Searching crystals that contain cadmium for a wanted volume per atom

The search runs over 11 crystals that contain cadmium. The target volume per atom is 12.9 Å³, within 0.5 Å³. One candidate at a time gets a PBE calculation in the unnamed code. The mean atomic mass is available for all candidates. Here are the values:

```
candidate     structure  mean atomic mass (u)
Cd2As3            P-3m1                    90
Cd2HgO3            R-3m                    79
CdTe          CsCl type                   120
CdS                 R3m                    72
ZnCd3O4          P4/mmm                    58
Cd2Se      antifluorite                   101
CdHg5Te6             Cm                   157
Be3Cd2Te         I4/mmm                    63
BeCd4Te            P3m1                    98
CdAu2S2          P4/mmm                   114
Cd4SeS3           I-42m                    78
```

Earlier results give us a hint for crystals that contain cadmium. Those with a higher mean atomic mass mostly have a larger volume per atom as well. We let this guide the choice.

We calculate Cd2As3 first and get 23.0 Å³.

The result is too high, so the next mean atomic mass should be lower. ZnCd3O4 has 58 u. It gives 12.8 Å³.

This meets 12.9 Å³ within the tolerance. So the search has found its crystal.